Among 11 crystals of four elements, a crystal with a density of 4.5 g/cm³, to within 0.3 g/cm³, was sought. Candidates were calculated one after another with PBE, using VASP 6.6.1.

The table below gives the known mean atomic mass of each candidate.

| candidate | structure | mean atomic mass (u) |
|---|---|---|
| CaSn3Se2S2 | P4/mmm | 77.3 |
| Hf8Al2C3N3 | P-3m1 | 97.5 |
| Li2AlInI6 | Fm-3m | 91.7 |
| AlGa4In3N8 | R-3m | 47.6 |
| ZnHgTeS | P4/mmm | 106.4 |
| Ba3TaSn2O9 | P4/mmm | 65.0 |
| Al4W4BiSb3 | Imm2 | 118.1 |
| Ba2CrCuF8 | Fmmm | 45.2 |
| MoTeBr2N2 | P-6m2 | 68.6 |
| HfRh3Ir3As4 | Amm2 | 124.0 |
| Ca2SnPbO6 | Pmm2 | 50.2 |

The choice of candidates was guided by earlier results for crystals of four elements, in which the density was mostly higher where the mean atomic mass was higher.

The first candidate was MoTeBr2N2, whose density came out as 6.1 g/cm³.

To lower the result, a candidate with a lower mean atomic mass was selected, namely Ca2SnPbO6 (50.2 u). It gave 5.3 g/cm³.

The value lay above the target, so the search moved to a lower mean atomic mass. For Ba2CrCuF8, with 45.2 u, the calculation gave 4.3 g/cm³.

The crystal was therefore the one sought, and the search concluded.